**Finding the biaxial strain in the (0001) plane that gives Cs6Br4O (R-3c) the wanted band gap**

We want the biaxial strain in the (0001) plane at which Cs6Br4O (R-3c) has a band gap of 1.93 eV, within 0.01 eV. The calculations for this are done with PBE in Quantum ESPRESSO 7.5. We can only run the calculations at the following settings: -1.6, -0.8, 0, +0.8 and +1.6 %. Values in between are not available.

The calculation at 0 % comes first and gives 1.88 eV. This value is below the target. With only one run, we cannot yet tell which direction helps, so we try -0.8 % next and get 1.90 eV. If we draw a straight line through the last two results, it hits the target at about -2.00 %. We run the nearest available setting, -1.6 %, and get 1.93 eV. This is close enough to 1.93 eV: -1.6 % gives 1.93 eV. In total, we made three runs.